This memo reports a search for the biaxial strain in the (100) plane at which ReMoO6 (P42_12) has a density of 6.17 g/cm³, to within 0.02 g/cm³. All runs use PBEsol in VASP. Only the following settings can be checked: -3, -2, -1 and 0 %.

Starting at 0 % yields 5.83 g/cm³. So far the value is too low, and stretching a crystal usually lowers its density. On that basis -1 % is next. Outcome: 5.92 g/cm³. A straight line through the last two runs reaches the target at about -3.8 %. The nearest available setting is -3 %, which gives 6.16 g/cm³. That is within tolerance of the target, so the search stops here.